Hf (hcp): the share of Hf replaced by Zr that gives a chosen lattice parameter c

For Hf (hcp), the share of Hf replaced by Zr is sought at which the lattice parameter c equals 5.124 Å to within 0.006 Å. The runs use PBE in VASP 6.6.1. Calculations can be done at 0, 25, 50, 75 and 100 % and at no other setting.

The first value, obtained at 0 %, is 5.059 Å.

A value that is too low at the outermost setting leaves a single direction open. The search therefore continues with 25 % and obtains 5.085 Å.

The direction was right, but the step was too short. A run further on, at 75 %, gives 5.139 Å.

A straight line through the last two runs reaches the target at about 61 %. The nearest setting available is 50 %, which gives 5.110 Å.

No available setting meets the target. The target of 5.124 Å falls between the results of the neighbours 50 % and 75 %, neither of which is close enough, and the nearer one is 50 % at 5.110 Å. Linear interpolation places the target at about 62 %.